We want the biaxial strain in the (001) plane that brings the density of GaAl3N4 (P-43m) to 4.05 g/cm³, with a tolerance of 0.01 g/cm³. To find it, we run calculations with PBEsol in VASP at several settings. For this exercise, a calculation can be done at -3, -2, -1 and 0 %, but not in between or beyond these values.

At 0 %, the first calculation gives 4.01 g/cm³.

So far the result is too low. Here it helps that stretching a crystal usually lowers its density. Following that, we move to −1 %, which gives 4.05 g/cm³. We are within the tolerance now, and the search stops.